# Finding the pressure that gives K3LiO2 (Pn-3m) a target change in volume per atom

For K3LiO2 (Pn-3m), the pressure giving a change in volume per atom of -14.089 % within 0.700 % is sought through PBEsol calculations in VASP 6.6.1. We considered exclusively the values 4, 8, 12 and 16 GPa.

The first run, at 16 GPa, gives -22.328 %.

An initial calculation at the limit of the range gave a value below the target. Only settings in one direction are therefore left, and 8 GPa follows with -14.487 %.

This value is within the tolerance, and the search stops here after two runs.